The formation energy across crystals of space group R-3 and the search for a chosen value

Which of 11 crystals of space group R-3 reaches a formation energy of -0.390 eV/atom, within 0.060 eV/atom? To answer this, the formation energy is calculated with PBEsol in GPAW, one candidate after another.

The volume per atom of each candidate, known from earlier calculations, is listed in the following table.

```
candidate	volume per atom (Å³)
IrRu3Se8	17.359
Mn3TeO6	12.067
ZnMoO3	10.517
CaCdC2O6	11.774
Ir3Se8	19.121
PdPt2Te6	23.982
MgGeO3	9.836
CaHgC2O6	12.222
CaZnC2O6	10.655
In6WO12	12.288
ZrCu2WO6	11.143
```

Previous results for crystals of space group R-3 suggest a common trend: where the volume per atom is larger, the formation energy is mostly higher as well, and the search draws on this.

For the first candidate, CaCdC2O6, the result is -1.875 eV/atom. Since this is too low, a crystal with a larger volume per atom is taken next: Ir3Se8, with a volume per atom of 19.121 Å³, which gives -0.333 eV/atom. The search therefore ends with this crystal, which matches the target of -0.390 eV/atom after two runs.